The aim is a volume per atom of 40.8 Å³ for CsMnI3 (P6_3/mmc), within 0.1 Å³, by changing the biaxial strain in the (0001) plane. Each setting was calculated with CHGNet 0.3.0, using the chgnet package. Keep in mind that we can only run the calculations at -3.6, -2.4, -1.2 and 0 %, so the answer has to be one of those settings.

A first run at 0 % gives 42.4 Å³. The current result is too high, and stretching a crystal usually gives it more volume. Putting those two together, the next setting to try was -1.2 %. It gave 41.6 Å³. If the value changed linearly, the target would be reached near -2.4 %. So the next run is at -2.4 %, the nearest setting available, giving 40.9 Å³. At -2.4 % the result is 40.9 Å³, which is within range of 40.8 Å³. So the search ends here, after three runs.